## Mean nearest-neighbour distance of ZnAl2GeO6 (P-6m2) as a function of pressure

Goal: the pressure where ZnAl2GeO6 (P-6m2)'s mean nearest-neighbour distance comes to 1.8376 Å, within 0.0004 Å. Calculations are done with r2SCAN+D3(BJ) in VASP. Runs are possible only at 0, 1.5, 3 and 4.5 GPa.

We begin at 0 GPa and get 1.8432 Å. The value so far is too high. We know that pressure usually brings the atoms closer together. So the next setting is 3 GPa. It gives 1.8375 Å.

The result is close enough to 1.8376 Å. The search ends after two runs. Between the runs, the value would be exactly 1.8376 Å at about 2.95 GPa.